## A screen of films with (11-20) faces by electron affinity

The question is which of 11 films with (11-20) faces has an electron affinity of 3.932 eV, within 0.060 eV. To answer it, the electron affinity is calculated with HSEsol in VASP, one candidate after the other. The crystal structures had been relaxed with PBEsol before these calculations. Below, the band gap of each candidate is given as found in earlier calculations.

```json
[
  {"candidate": "Ga3SbAsP(11-20)", "crystal structure": "P3m1", "film": "8.1 Å", "band gap (eV)": 1.43},
  {"candidate": "CdPbTeSe(11-20)", "crystal structure": "R3m", "film": "8.5 Å", "band gap (eV)": 1.46},
  {"candidate": "VInC2(11-20)", "crystal structure": "R3m", "film": "10.2 Å", "band gap (eV)": 0.98},
  {"candidate": "ZnCdHgTe3(11-20)", "crystal structure": "P3m1", "film": "4.5 Å", "band gap (eV)": 2.54},
  {"candidate": "CdHgTeSe(11-20)", "crystal structure": "R3m", "film": "6.7 Å", "band gap (eV)": 1.81},
  {"candidate": "ScZnAlO4(11-20)", "crystal structure": "R3m", "film": "4.9 Å", "band gap (eV)": 4.04},
  {"candidate": "CrCuS2(11-20)", "crystal structure": "R3m", "film": "6.9 Å", "band gap (eV)": 0.75},
  {"candidate": "YScIn2N4(11-20)", "crystal structure": "R-3m", "film": "8.3 Å", "band gap (eV)": 0.87},
  {"candidate": "CdHgSeS(11-20)", "crystal structure": "R3m", "film": "8.5 Å", "band gap (eV)": 1.82},
  {"candidate": "Mg3ZnO4(11-20)", "crystal structure": "R-3m", "film": "7.5 Å", "band gap (eV)": 2.81},
  {"candidate": "ScInSeS(11-20)", "crystal structure": "–", "film": "7 Å, Se at the surface", "band gap (eV)": 1.69}
]
```

For films with (11-20) faces, earlier results suggest that the band gap and the electron affinity tend to move in opposite directions. Candidates with a larger band gap are therefore expected to have a smaller electron affinity.

The search begins with CrCuS2(11-20). Its electron affinity is 4.954 eV.

Too high. A larger band gap should help, so ZnCdHgTe3(11-20) (2.54 eV) comes next and yields 3.215 eV.

A linear estimate from the last two results places the target near a band gap of 1.80 eV. The closest remaining candidate is CdHgTeSe(11-20) (1.81 eV), which yields 3.928 eV.

This crystal is the one that was looked for, and the search ends here.